Finding the biaxial strain in the (10-10) plane at which TiCoO3 (R-3) reaches a target density

At which biaxial strain in the (10-10) plane does the density of TiCoO3 (R-3) reach 4.87 g/cm³, within 0.02 g/cm³? Calculations with PBE in the unnamed plane-wave code answer this. Runs can only be done at -3, -1.5, 0, +1.5 and +3 %. Nothing in between is available.

The search begins at −3 %, with a result of 5.12 g/cm³. So far the result is too high. It is known that stretching a crystal usually lowers its density. This points to −1.5 % as the next setting, and it gives 5.04 g/cm³. From a linear estimate through the last two points, the target lies near +1.7 %. The closest available setting, +1.5 %, yields 4.88 g/cm³. That is close enough to the target of 4.87 g/cm³, so the search stops here after three runs.